Problem: at which biaxial strain in the (0001) plane does the volume per atom of Cs6CuAuO2 (P-6m2) reach 36.4 Å³, to within 0.1 Å³? This is answered by calculations with PBEsol in Quantum ESPRESSO. Only -1, -0.5, 0, +0.5 and +1 % may be used as settings for the runs.

Starting at 0 %, the calculation gives 36.1 Å³. The current result is too low. Given that stretching a crystal usually gives it more volume, +1 % is the sensible next choice, and it yields 36.7 Å³. A straight line through the last two runs reaches the target at about +0.50 %. The nearest available setting is +0.5 %, which gives 36.4 Å³. Result: +0.5 % gives 36.4 Å³, which meets the target. Three runs were needed in all.